We search 9 crystals that contain sulfur for an effective electron mass of 0.48 mₑ, allowing 0.02 mₑ. One candidate at a time is calculated with r2SCAN+rVV10 in VASP. The geometries are those obtained by relaxing each crystal with PBE+D3(BJ). Table: minimum direct gap for each candidate, taken from earlier calculations.

| candidate | structure | minimum direct gap (eV) |
|---|---|---|
| MoSeS | P6_3mc | 1.70 |
| As4Se3S3 | Cm | 1.10 |
| InBi2SbS6 | R3m | 0.84 |
| ZrPtS4 | C2/m | 0.90 |
| BiSb3S6 | R3m | 0.42 |
| MoS2 | P6_3/mmc | 1.82 |
| GaInS2 | R3m | 1.35 |
| In4TeSeS2 | P3m1 | 0.52 |
| BiSCl | Pnma | 2.16 |

Among crystals that contain sulfur, a larger minimum direct gap mostly goes with a larger effective electron mass, as earlier results show. The search uses this to pick candidates.

1. We start with In4TeSeS2 and obtain 0.11 mₑ.
2. The value falls short of the target. A crystal with a larger minimum direct gap is next, MoS2 with 1.82 eV, and it gives 0.56 mₑ.
3. From a straight line through the two latest results, the target lies at a minimum direct gap of roughly 1.59 eV. We take MoSeS, with 1.70 eV, and obtain 0.53 mₑ.
4. Linear estimate for the minimum direct gap: about 1.50 eV. The nearest remaining candidate, GaInS2 at 1.35 eV, gives 0.18 mₑ.

The search ends without a match. From the results so far and the rule that guided the search, the wanted crystal should have a minimum direct gap between 1.35 eV and 1.70 eV. None of the untried candidates falls in that range. The closest result is that of MoSeS, with 0.53 mₑ.